Here is how I found the biaxial strain in the (0001) plane at which Ga2SeS (P-6m2) has a mean nearest-neighbour distance of 2.409 Å, to within 0.001 Å. All runs were done with PBE+D3(BJ) in GPAW 26.7.0. Bear in mind that the calculations can be set up at -1.5, -1, -0.5 and 0 % and at no other settings.

I started at 0 % and got 2.417 Å.

The value so far was too high, and since stretching a crystal usually moves its atoms apart, the next setting had to lie on the side that corrects this. I chose −1 %, which gave 2.409 Å. Since this lies within the tolerance, the search was complete after two runs.